Our goal is a crystal with a minimum direct gap of 2.9 eV, within 0.1 eV, chosen from 13 crystals of space group P3m1 that contain sulfur. The calculations use LAK in VASP, and we run them for one candidate at a time. These calculations did not relax the structures themselves. The structures had already been relaxed with r2SCAN. For each candidate, the mean atomic mass is already available. The table below lists it.

```json
[
  {"candidate": "ZnCd5Se3S3", "mean atomic mass (u)": 80},
  {"candidate": "CdHgSeS", "mean atomic mass (u)": 106},
  {"candidate": "Zn2BeS3", "mean atomic mass (u)": 39},
  {"candidate": "Zn3Se2S", "mean atomic mass (u)": 64},
  {"candidate": "Mg3Zn3SeS5", "mean atomic mass (u)": 42},
  {"candidate": "Zn2Cd4Se5S", "mean atomic mass (u)": 84},
  {"candidate": "Zn2CdHg3S6", "mean atomic mass (u)": 86},
  {"candidate": "Zn2SeS", "mean atomic mass (u)": 60},
  {"candidate": "CdS", "mean atomic mass (u)": 72},
  {"candidate": "ZnHgSeS", "mean atomic mass (u)": 94},
  {"candidate": "Cd3Se2S", "mean atomic mass (u)": 88},
  {"candidate": "MgHg2S3", "mean atomic mass (u)": 87},
  {"candidate": "Zn6SeS5", "mean atomic mass (u)": 53}
]
```

When we choose among the candidates, a pattern from earlier results helps. In crystals of space group P3m1 that contain sulfur, those with a higher mean atomic mass mostly have a smaller minimum direct gap.

To begin, we calculate Zn2CdHg3S6 and obtain a minimum direct gap of 0.9 eV. Since the value is too low, a crystal with a lower mean atomic mass is chosen next. This is Mg3Zn3SeS5, with 42 u, and it gives 2.8 eV. We can stop here: this crystal meets the target of 2.9 eV.